The aim is to find which of 13 crystals of space group P2_1/m has a bulk modulus of 98.2 GPa, to within 6.0 GPa. The bulk modulus is calculated with MACE-MPA-0+D3(BJ) in MACE, one candidate at a time. Values of the volume per atom for all candidates, obtained in earlier calculations, are collected in the table below.

```
candidate,volume per atom (Å³)
Lu2Si2O7,12.21
SiGeSnN4,13.10
BaCSIN,27.12
TiVO4,16.74
CuSO3,12.18
BiSbTe2Se,31.14
ScAlInN3,10.73
CdBiClO2,19.08
Ge2SnN4,13.85
Hf2TeSe3,25.55
La2Si2O7,14.75
LuYO3,13.01
LaLuS3,24.66
```

For crystals of space group P2_1/m, previous results indicate that the volume per atom and the bulk modulus tend to move in opposite directions, a larger volume per atom mostly accompanying a lower bulk modulus. The next candidate is chosen with this in mind. For Lu2Si2O7, the first candidate, the bulk modulus comes out at 123.6 GPa. This is too high, so the next candidate has a larger volume per atom: La2Si2O7, with 14.75 Å³. It gives 94.5 GPa. This is the crystal sought, as its value is close enough to 98.2 GPa.